**A worked example: setting the volume per atom of RbC8 (Fddd) through the strain along [010] under uniaxial stress**

We wish to determine the strain along [010] under uniaxial stress that brings the volume per atom of RbC8 (Fddd) to 13.20 Å³, to within 0.02 Å³. The calculations are made in VASP with r2SCAN. In the present case, a calculation can be run at -1.2, 0, +1.2 and +2.4 % only.

A first calculation is made at 0 %. The result is 13.33 Å³.

The value so far is too high. We know that stretching a crystal usually gives it more volume, so the next setting to try is −1.2 %. It gives 13.21 Å³. This is within the tolerance of the target, so the search ends here after two runs.